### Candidates from crystals of two elements for a required minimum direct gap

Aim: among 9 crystals of two elements, find one with a minimum direct gap of 0.5 eV (tolerance 0.1 eV). Each candidate is calculated in turn with PBE+U, using Quantum ESPRESSO.

Before starting, the mean atomic mass of each crystal is available, as follows.

| candidate | structure | mean atomic mass (u) |
|---|---|---|
| ZnO | zinc blende | 40.69 |
| CdSe | zinc blende | 95.69 |
| TiO2 | P3_121 | 26.62 |
| TiO2 | I4_1/amd | 26.62 |
| ZnO | wurtzite | 40.69 |
| ZnO | rock salt | 40.69 |
| ZnSe | zinc blende | 72.18 |
| TiO2 | P6_222 | 26.62 |
| TiO2 | rutile | 26.62 |

In earlier results for crystals of two elements, a smaller minimum direct gap was mostly found together with a higher mean atomic mass. This steers the choice.

Run 1: TiO2 (P3_121), with a minimum direct gap of 3.6 eV.

Since the last result is too high, tried ZnSe (a higher mean atomic mass, 72.18 u) and got 1.2 eV.

Going to a higher mean atomic mass because the value is too high: CdSe, mean atomic mass 95.69 u, result 0.5 eV.

This is the crystal sought (target 0.5 eV). Search stopped after three runs.